Candidates: 12 crystals that contain phosphorus. Target mean nearest-neighbour distance 1.5820 Å ± 0.0300 Å. One calculation per candidate, GFN1-xTB, tblite.

Mean atomic mass of each candidate, already known:

```
candidate	structure	mean atomic mass (u)
B4P3N	Pmm2	19
B2PN	Cmm2	17
Ga3In4P7	R3m	63
Al4AsP2N	Pm	32
In4SbAs2P	P3m1	95
Al5InP6	C222	36
Al4As3P	P3m1	45
Ga4SbAs2P	Cm	73
AlIn3AsP3	R3m	67
Al2GaInP4	Pm	45
In5AsP4	I-4m2	77
Ga7SbAs7P	Cm	73
```

For crystals that contain phosphorus, earlier results give a trend: where the mean atomic mass is higher, the mean nearest-neighbour distance is mostly larger. The choice of candidates follows this.

The first candidate, Al5InP6, gives 2.4148 Å. Above target. The next candidate, B2PN, has a lower mean atomic mass of 17 u and returns 1.5669 Å. That meets the target of 1.5820 Å, so this crystal is the one looked for. Stopped after two runs.